## WTeSe (single layer): choice of biaxial strain in its plane for a target maximum zone-centre phonon frequency without LO shift

For WTeSe (single layer), the biaxial strain in its plane is varied until the maximum zone-centre phonon frequency without LO shift comes within 1.00 cm⁻¹ of 252.87 cm⁻¹. All runs use MACE-MPA-0 in MACE. Runs are available only at 0, +1.2, +2.4 and +4.8 %.

The first calculation is done at 0 %. It gives 262.21 cm⁻¹. The first run sat at the edge of the available settings. It came out too high. Settings on only one side are left to try. The run with +1.2 % gives 258.10 cm⁻¹. The next setting comes from a straight line through the last two runs, which gives about +2.7 %. The nearest available choice is +2.4 %. The run there gives 253.08 cm⁻¹. This is within the tolerance of the target. The search ends.